Among 9 crystals that contain silicon, the aim was to find one with a mean nearest-neighbour distance of 1.959 Å within 0.020 Å. The mean nearest-neighbour distance was calculated for one candidate at a time with PBE in VASP.

The following table gives the mean atomic mass of each candidate, which was available beforehand.

```
candidate    structure  mean atomic mass (u)
Si3Ge4Sn         P-4m2                 61.69
Si2As2O         Cmc2_1                 44.40
Zr3Ti4TaSi8       Pmm2                 54.42
Si5Ge           Cmc2_1                 35.51
Pt6SiGe2           P-6                149.31
V6PdSi            Pm-3                 55.02
SiGe5N8           R-3m                 35.95
Si2Ge3Pb        Pmn2_1                 80.21
Si11Ge            P3m1                 31.80
```

Among crystals that contain silicon, earlier results showed that the mean nearest-neighbour distance was mostly larger where the mean atomic mass was higher, and candidates were chosen accordingly. The initial candidate, SiGe5N8, gave a mean nearest-neighbour distance of 1.925 Å. The value was below the target. A crystal with a higher mean atomic mass, Si2As2O at 44.40 u, was calculated next and yielded 1.955 Å. At 1.955 Å, the value for Si2As2O satisfied the target.